Using PBE+D3(BJ) in VASP, I search for the pressure that gives Ti2TeSe2S (P3m1) a lattice parameter a of 3.38 Å, with a tolerance of 0.01 Å. In this workflow I am limited to the settings 0, 2, 4 and 8 GPa.

At 8 GPa, the first calculation yields 3.32 Å. At this point the result was too low. It is known that pressure usually shortens the lattice parameters, so the next run used 2 GPa and gave 3.41 Å. A straight line through the last two runs reaches the target at about 4.0 GPa. The nearest available setting is 4 GPa, which gives 3.38 Å. The value is within the tolerance, which completes the search in three runs.